## How to set the strain along [001] under uniaxial stress so that Zr2HfTiO8 (I-42m) reaches a chosen uniaxial stress

The question is at which strain along [001] under uniaxial stress the uniaxial stress of Zr2HfTiO8 (I-42m) reaches -1.9 GPa, within 0.4 GPa. I answered it with PBE calculations in Quantum ESPRESSO. For this one, runs can be done at -1.6, -0.8, +0.8 and +1.6 % and nowhere in between.

The first run, at +1.6 %, gives 3.7 GPa. The value so far is too high. Since more stretching needs more tensile stress, the next setting to try is +0.8 %, and that gives 1.9 GPa. A straight line through the last two runs reaches the target at about -0.89 %. The nearest available setting is -0.8 %, which gives -2.1 GPa. The result is within the tolerance around the target, which ends the search after three runs.